**Finding the biaxial strain in the (0001) plane that sets the mean nearest-neighbour distance of VMoS4 (P-6m2)**

This search looks for the biaxial strain in the (0001) plane at which the mean nearest-neighbour distance of VMoS4 (P-6m2) comes to 2.376 Å, within 0.001 Å. Each run uses PBE+D3(BJ) in GPAW 26.7.0. Only the values 0, +0.5, +1 and +1.5 % can be sampled in the calculations.

At 0 %, the first run gives 2.372 Å.

The value so far is too low. We know that stretching a crystal usually moves its atoms apart. The next run therefore used +1 %. It gave 2.379 Å.

A straight line through the last two runs reaches the target at about +0.57 %. The nearest available setting is +0.5 %, which gives 2.375 Å.

The value is within the tolerance. No further runs are needed. The search took three runs.